At which share of Al replaced by Ga does the formation energy of Al4SbAs3 (Pmm2) reach −0.3781 eV/atom, within 0.0060 eV/atom? I answer this with PET-MAD-S 1.6 calculations in UPET 0.3.1. Runs are available at 0, 25, 50, 75 and 100 % and at no other settings.

My first run is at 0 %. It gives −0.5023 eV/atom. My first run used the setting at one end of the range, and its result came out too low. That leaves only settings on one side, so I ran 25 % next, which gives −0.4694 eV/atom.

Drawing a straight line through the last two results puts the target near 94 %. At 100 %, the nearest setting, I obtain −0.3767 eV/atom. The value is close enough to −0.3781 eV/atom, so I end the search after three runs.

Table of runs, in order of execution:

| share replaced (%) | formation energy (eV/atom) |
|---|---|
| 0 | −0.5023 |
| 25 | −0.4694 |
| 100 | −0.3767 |